To locate the biaxial strain in the (100) plane giving a volume per atom of 22.503 Å³ (within 0.040 Å³) for Zn6Cd2TeSeS6 (Pm), a series of PBEsol calculations was run in VASP. The grid of settings comprised 0, +1, +2 and +3 % only.

At +3 %, the initial calculation yielded 22.778 Å³. The result was too high. It is known that stretching a crystal usually gives it more volume. The search therefore moved to +1 %, and this run gave 22.268 Å³. A linear estimate from the last two runs placed the target near +1.9 %, so the next run was made at +2 %, the closest available setting. It gave 22.520 Å³. This was within the tolerance, and the search ended.